We look for the share of Se replaced by S at which Pb2TeSe (Pmmm) has a lattice parameter a of 4.338 Å, within 0.004 Å, and run PBEsol calculations in the unnamed code to find it. For this question, the data set offers runs at 0, 33.3, 66.7 and 100 % and nowhere else.

The first run, at 33.3 %, gives 4.396 Å. The value lies above the target. A single run cannot tell the direction, so we try 100 % next and obtain 4.340 Å. This lies within the tolerance, so the search stops.